**Search among crystals of space group R3 for a target minimum direct gap**

Using G0W0@PBE in VASP, calculate the minimum direct gap of 14 crystals of space group R3 one by one until one comes to 3.99 eV within 0.10 eV. The crystal structures used here come from relaxations done with PBEsol. The table gives the mean atomic mass of every candidate, already known before the search.

```
candidate   mean atomic mass (u)
NaTa2AgO6                  58.88
ZnCdGe2O6                  41.90
Mg2VBO6                    20.64
HfZn2GeO6                  47.79
LaAlGa2O6                  40.13
ZnCdSi2O6                  33.00
Na2TaNbO6                  41.58
Sc3BiO6                    43.98
CsCdN3O6                   34.85
ScAl2InSe6                 68.76
Li2TaSbO6                  41.26
KV2HO6                     23.80
Na2HfMoO6                  41.64
ZnCdSn2O6                  51.12
```

Earlier results for crystals of space group R3 show that those with a higher mean atomic mass mostly have a smaller minimum direct gap. Used this to choose the next candidate.

Started with Li2TaSbO6. Its minimum direct gap comes out at 5.33 eV. Result above target. Next candidate NaTa2AgO6, whose mean atomic mass of 58.88 u is higher. It gives 3.53 eV. From a linear estimate the target should lie at a mean atomic mass of about 54.38 u. The nearest candidate still untried is ZnCdSn2O6, at 51.12 u, which gives 2.67 eV. This went the wrong way. ZnCdSn2O6 does not follow the rule, so there is more to it than the mean atomic mass. Search continues. Result below target. Next candidate Na2TaNbO6, whose mean atomic mass of 41.58 u is lower. It gives 3.98 eV. This is the crystal sought (target 3.99 eV). Search stopped after four runs.